# Search over pressure for a given lattice parameter a of CsBr (CsCl type)

Aim: find the pressure at which the lattice parameter a of CsBr (CsCl type) reaches 4.0065 Å, within 0.0200 Å. Calculations with PET-OMAD-S in UPET 0.3.1 answer this. Only the settings 0, 2, 4 and 8 GPa can be computed.

Run 1 is at 0 GPa. It gives 4.2379 Å. The value is too high. We know that pressure usually shortens the lattice parameters. So we move to 2 GPa. The result is 4.0993 Å. A linear estimate from the last two runs gives about 3.3 GPa. The run is made at 4 GPa, the nearest setting. Result: 4.0087 Å. The result is close enough to the target. No further run is needed.